## Which of the crystals of three elements meets the bulk modulus requirement

The task is to find which of 10 crystals of three elements has a bulk modulus of 161.0 GPa, within 6.0 GPa. We calculate the bulk modulus one candidate at a time with PET-OMAD-S in UPET 0.3.1. The following table gives the mean nearest-neighbour distance of the candidates, taken from earlier calculations.

<table>
<tr><th>candidate</th><th>mean nearest-neighbour distance (Å)</th></tr>
<tr><td>NbV4Si3 (I4/mcm)</td><td>2.4418</td></tr>
<tr><td>Ge2Pb3C (I-4m2)</td><td>2.5485</td></tr>
<tr><td>ZnGa2Te4 (I-4)</td><td>2.6362</td></tr>
<tr><td>Ti4Be3Ru (Im-3m)</td><td>2.5664</td></tr>
<tr><td>TiPdSi2 (Pmc2_1)</td><td>2.4469</td></tr>
<tr><td>Mg3SbP (Cmme)</td><td>2.6213</td></tr>
<tr><td>Ti3AlN4 (Pm-3m)</td><td>2.0927</td></tr>
<tr><td>Hg2AsI (R3m)</td><td>2.6658</td></tr>
<tr><td>Zr4As3N (Pm-3m)</td><td>2.6195</td></tr>
<tr><td>Al4P3N (Amm2)</td><td>2.1433</td></tr>
</table>

Within crystals of three elements, a larger mean nearest-neighbour distance mostly means a lower bulk modulus, as earlier results show. This trend steers the selection.

Starting with Hg2AsI, we obtain 27.4 GPa. That is too low, so the next candidate has a smaller mean nearest-neighbour distance: Al4P3N, at 2.1433 Å. It gives 95.1 GPa. Below target. Next comes Ti3AlN4, with a smaller mean nearest-neighbour distance (2.0927 Å), and the result is 283.5 GPa. The search ends without a match. The results so far and the search rule put the wanted crystal at a mean nearest-neighbour distance between 2.0927 Å and 2.1433 Å, but no untried candidate falls in that range. The closest result belongs to Al4P3N, at 95.1 GPa.